At which strain along [0001] under uniaxial stress does the band gap of ZnSiO3 (R32) come to 3.30 eV, within 0.01 eV? Calculations with PBE+D3 in CP2K 2026.2 are used to answer this. The crystal structures had been relaxed beforehand with PBEsol. Runs can be performed at -3, -2, -1 and 0 %, and at no other setting.

A first calculation at 0 % gives 3.22 eV. The first run used the extreme setting at one end of the available range, and its value was already too low. Only settings on one side of it could therefore raise the value, and the next run used -1 %, which gave 3.26 eV. Linear estimation from the last two runs places the target near -2.0 %. The closest available setting, -2 %, gives 3.30 eV. The deviation from the target is within the tolerance. The search therefore ends.